## Choice of the biaxial strain in the (001) plane for a prescribed maximum zone-centre phonon frequency without LO shift of SiGe (zinc blende)

Objective: the biaxial strain in the (001) plane at which SiGe (zinc blende) has a maximum zone-centre phonon frequency without LO shift of 417.73 cm⁻¹, to within 0.50 cm⁻¹. Method: LDA as implemented in the unnamed code. Calculations are available only at the following settings: -1, -0.5, 0, +0.5 and +1 %.

At 0 %, the initial calculation yields 411.62 cm⁻¹. The result is below the target. A single run does not indicate the direction, so +0.5 % is tested next, giving 409.33 cm⁻¹.

The linear estimate is −1.33 %. The nearest setting, −1 %, is calculated next and gives 417.89 cm⁻¹. With this result inside the tolerance, the search concludes after three runs.

The table below lists every run in the sequence in which it was carried out.

```
strain (%),"max. phonon at Γ, no LO shift (cm⁻¹)"
0,411.62
0.5,409.33
-1,417.89
```